Calculations with the unnamed plane-wave code at the r2SCAN level are used to find the share of Pt replaced by Li at which AgAu2Pt3 (C2) has a density of states near the Fermi level of 0.565 states/eV per atom ± 0.007 states/eV per atom. Calculations are available only at 0, 5.56, 8.33 and 16.67 %.

The first run, at 0 %, gives 0.708 states/eV per atom.
The search started at an end of the setting range. That run gave a value above the target, so the remaining candidates all lie on one side of it. 5.56 % is next and gives 0.678 states/eV per atom.
The previous step was too small. Going further, to 16.67 %, gives 0.563 states/eV per atom.
This value meets the target within the tolerance, and the search is finished after three runs.